For a set of 15 crystals that contain nitrogen, the task is to find one with a minimum direct gap of 1.66 eV, within 0.20 eV. Candidates are calculated one by one with LDA in ABINIT 10.8.3. The crystal structures had been relaxed with rev-vdW-DF2 before these calculations. The candidates and their known mean atomic masses are listed in the table.

| candidate | structure | mean atomic mass (u) |
|---|---|---|
| AlB2N3 | P6_3/mcm | 15.1 |
| GaB3P2N2 | P3m1 | 24.0 |
| AlB2N3 | Fmm2 | 15.1 |
| B2PN | P-6m2 | 16.7 |
| BN | NiAs type | 12.4 |
| Al2B2PN3 | Pmm2 | 18.6 |
| BN | P6_3/mmc | 12.4 |
| GaN | P6_3/mmc | 41.9 |
| InB2N3 | P6_3/mcm | 29.7 |
| AlB3N4 | Pmm2 | 14.4 |
| BAsN2 | R3m | 28.4 |
| BN | rock salt | 12.4 |
| BN | wurtzite | 12.4 |
| ScBN2 | R3m | 20.9 |
| GaB3PN3 | Pmm2 | 21.9 |

The choice was guided by earlier results for crystals that contain nitrogen, among which those with a higher mean atomic mass mostly have a smaller minimum direct gap.

BN (P6_3/mmc) is calculated first, with a result of 3.42 eV. Since the value is too high, the next candidate is Al2B2PN3, with a higher mean atomic mass of 18.6 u. Its result is 1.92 eV. A straight line through the last two results puts the target at a mean atomic mass of about 19.7 u. Of the remaining candidates, ScBN2 comes nearest (20.9 u), and it gives 2.54 eV. Against the rule of thumb, ScBN2 gives a result further from the target. The mean atomic mass alone therefore does not decide the outcome, and the search goes on. Since the value is too high, the next candidate is GaB3P2N2, with a higher mean atomic mass of 24.0 u. Its result is 0.75 eV. From a straight line through the last two results, the target should lie at a mean atomic mass of about 22.4 u. GaB3PN3, at 21.9 u, is the nearest of those left and gives 1.59 eV. This crystal is therefore the one the search was looking for.